### Searching films with (10-10) faces for a set surface energy

The task was to find, among 13 films with (10-10) faces, one whose surface energy was 3.00 J/m² within 0.08 J/m². Candidates were calculated one at a time with PET-OMat-S in UPET. Earlier calculations had given the mean nearest-neighbour distance for every candidate, as listed below.

```
candidate,crystal structure,film,mean nearest-neighbour distance (Å)
MnNi(10-10),R-3m,4.9 Å,2.4338
GaSb(10-10),wurtzite,7.5 Å,2.6497
Zr2NbN3(10-10),P-3m1,8.3 Å,2.1381
Ru(10-10),hcp,4.6 Å,2.5847
SiC(10-10),NiAs type,7.4 Å,1.9864
Al5W(10-10),P6_322,8.4 Å,2.6774
IrSn(10-10),NiAs type,6.9 Å,2.6391
ZrMn2(10-10),P6_3/mmc,4.2 Å,2.4806
TaVC2(10-10),R-3m,5.3 Å,1.9794
VMoN2(10-10),P6_3/mmc,4.8 Å,2.0184
LiZrTa(10-10),P6_3/mmc,12.4 Å,2.7359
NiCu(10-10),R-3m,3.6 Å,2.4065
CuSn(10-10),NiAs type,7.3 Å,2.5683
```

Among films with (10-10) faces, earlier results had shown that the surface energy was mostly lower where the mean nearest-neighbour distance was larger. We used this to pick candidates.

1. The search began with GaSb(10-10), at 0.39 J/m².
2. Too low: the next choice was TaVC2(10-10), whose mean nearest-neighbour distance was smaller at 1.9794 Å. The result was 3.02 J/m².

This was the crystal the search had been looking for, found after two runs.